### Screening crystals of space group Pmm2 for a given longitudinal speed of sound

Using EAM in LAMMPS 22 Jul 2025, the longitudinal speed of sound is calculated for candidates from a set of 11 crystals of space group Pmm2, one after another, until one reaches 4.611 km/s within 0.040 km/s.

The following table summarizes the mean nearest-neighbour distance of the candidates, as obtained in earlier calculations.

```
candidate,mean nearest-neighbour distance (Å)
Co6NiPt,2.49
Cu4AuPd3,2.64
FeCo2Pd,2.55
Fe2Co2Ni3Pd,2.52
Co4Ni2Cu5Pt,2.50
Ti7CoCu8,2.59
Fe2Ni2PdPt3,2.57
FeCo2Pt,2.50
FeCoPt2,2.58
FeCo2Ni,2.50
CoAgAu2,2.75
```

Earlier results for crystals of space group Pmm2 show that those with a larger mean nearest-neighbour distance mostly have a lower longitudinal speed of sound. This guides the choice of candidates.

The search begins with CoAgAu2, and the calculation gives 3.742 km/s.

Because the last result is too low, the search moves to a crystal with a smaller mean nearest-neighbour distance, namely Ti7CoCu8 (2.59 Å). The result is 4.760 km/s.

This is too high, so the next candidate should have a larger mean nearest-neighbour distance: Cu4AuPd3, with 2.64 Å. It gives 4.067 km/s.

The search ended without a match. Judging from the results so far and the rule that guided the search, the sought crystal should have a mean nearest-neighbour distance between 2.59 Å and 2.64 Å, but none of the untried candidates falls in that range. The closest result, 4.760 km/s, belonged to Ti7CoCu8.